Using the unnamed code at the PBEsol level, we search for the thickness of a film with (100) faces that brings the mean nearest-neighbour distance of MgGa2SiN4 (I-42m) to 1.8120 Å within 0.0006 Å. The accessible settings are limited to 4.5, 6.8, 9.1 and 11.4 Å.

The first run, at 9.1 Å, gives 1.8201 Å. Above target after one run, the search continues at 11.4 Å, with a result of 1.8246 Å. Going back the other way to 6.8 Å gives 1.8146 Å. The last step went the right way but not far enough, so 4.5 Å is next. It gives 1.8118 Å. This lies within the tolerance of the target, so the search ends after four runs.